Screening crystals of space group I4/mmm that contain oxygen for a given elastic constant C11

Which of 9 crystals of space group I4/mmm that contain oxygen has an elastic constant C11 of 100 GPa, within 5 GPa? We calculate the elastic constant C11 one candidate at a time with PBE in VASP.

Earlier calculations give the formation energy of each candidate:

```
candidate	formation energy (eV/atom)
Ba2ZrO4	-3.087
Ba2PbO4	-1.974
Sc2SeO2	-2.871
Ba2HfO4	-3.148
Sr4As2O	-1.611
Mg5Zn2O7	-2.321
Sr4P2O	-1.552
LiAgO	-1.059
Ba2SnO4	-2.330
```

For crystals of space group I4/mmm that contain oxygen, earlier results link a higher formation energy to a lower elastic constant C11 in most cases. Candidates are picked with this in mind.

We begin with Ba2SnO4, which gives 169 GPa. Too high. The next choice is Sr4As2O, whose formation energy of -1.611 eV/atom is higher, and its result is 102 GPa. This crystal falls within the tolerance and is therefore the match. The search took two runs.